### Searching among crystals that contain silicon for a crystal with a chosen density

Target for this search: a density of 7.911 g/cm³, within 0.200 g/cm³, among 13 crystals that contain silicon. Candidates are calculated in turn with SevenNet-l3i5 in SevenNet 0.13.0.

Known values of mean atomic mass for the candidates are collected below.

\begin{tabular}{lrr}
\hline
candidate & structure & mean atomic mass (u) \\
\hline
Ir3Si & Cu3Au type & 151 \\
Ba3Si6N4O9 & P3 & 35 \\
CoRu2Si6 & P-3m1 & 48 \\
Ti3Co3SiGe2 & P-6 & 55 \\
CoW3Si6Ge2 & C2/m & 77 \\
SiGePb2O8 & C2/m & 54 \\
Hf2SiGeO8 & I-4 & 49 \\
SiGe2Sn3N8 & Pm & 46 \\
Si2CO6 & C222 & 18 \\
TiTaSi4 & Amm2 & 57 \\
SiGeO4 & C2/m & 27 \\
HfVNiSi2 & I-4m2 & 69 \\
NbWSi2Ge2 & C2/m & 80 \\
\hline
\end{tabular}

For crystals that contain silicon, earlier results indicate that density is mostly higher where mean atomic mass is higher. The search uses this to pick candidates.

Starting with CoRu2Si6, the calculation gives 5.614 g/cm³. The value lies below the target. A candidate with a higher mean atomic mass is needed. HfVNiSi2, at 69 u, gives 7.884 g/cm³. Here the result is within the tolerance around the target 7.911 g/cm³, so this is the crystal sought.